### GeSnO4 (Cmmm): matching a target maximum zone-centre phonon frequency without LO shift by varying the biaxial strain in the (001) plane

We searched for the biaxial strain in the (001) plane that gave GeSnO4 (Cmmm) a maximum zone-centre phonon frequency without LO shift of 701.86 cm⁻¹, within 3.00 cm⁻¹. The calculations used PET-OMat-S in UPET 0.3.1. Runs were possible only at -2, -1, 0, +1 and +2 %.

First we tried -2 %. That gave 772.38 cm⁻¹. The first run had used the setting at one end of the range. Its result was too high. Only settings on one side were left. The next was -1 %. It gave 755.08 cm⁻¹.

A straight line through the last two runs reached the target at about +2.1 %. The nearest available setting was +2 %. It gave 702.51 cm⁻¹. That met the tolerance. The search was over after three runs.